**Picking a crystal by Debye temperature among crystals of the Cu3Au type**

Among 8 crystals of the Cu3Au type, I looked for one with a Debye temperature of 532.87 K, give or take 6.00 K. Each candidate was calculated separately with PBEsol in VASP.

Here is the volume per atom for each candidate, taken from earlier calculations:

| candidate | volume per atom (Å³) |
|---|---|
| TiNi3 | 11.3 |
| Ag3Au | 16.7 |
| CoIr3 | 13.2 |
| Co3Au | 12.1 |
| PdRh3 | 13.8 |
| Ni3Tc | 11.3 |
| AgPd3 | 15.0 |
| ScRh3 | 14.5 |

Earlier results for crystals of the Cu3Au type show that a larger volume per atom mostly goes with a lower Debye temperature, so that's a useful guide for picking the next candidate. CoIr3 comes first, at 456.28 K. The value falls short, so the search moves to a smaller volume per atom. Co3Au, with 12.1 Å³, comes out at 417.74 K. Co3Au went in the opposite direction to what the volume per atom suggested, so the volume per atom is only a rough guide. Since the result is below the target, I picked a crystal with a smaller volume per atom, TiNi3 with 11.3 Å³, and got 532.75 K. It's within the tolerance, so this is the one. Total: three runs.